### Strain along [001] under uniaxial stress as a control parameter for the volume per atom of Ga2O3 (C2/m)

This section describes a search for the strain along [001] under uniaxial stress that brings the volume per atom of Ga2O3 (C2/m) to 11.245 Å³, with a tolerance of 0.008 Å³. All runs use GFN1-xTB in tblite. Runs are restricted to the settings -1.5, -0.75, 0, +0.75 and +1.5 %.

Starting at 0 %, the first result is 11.182 Å³. The next setting is +0.75 %, since the value so far is too low and stretching a crystal usually gives it more volume. The run with +0.75 % returns 11.220 Å³. The last two runs are joined by a straight line, which meets the target at roughly +1.24 %. A run at +1.5 %, the nearest available setting, yields 11.258 Å³. Neither +0.75 % nor +1.5 % gives a result within the tolerance, although the target of 11.245 Å³ lies between their results and no setting exists between them. The nearest result is 11.258 Å³, obtained for +1.5 %. By straight-line interpolation, the target would be reached at about +1.24 %.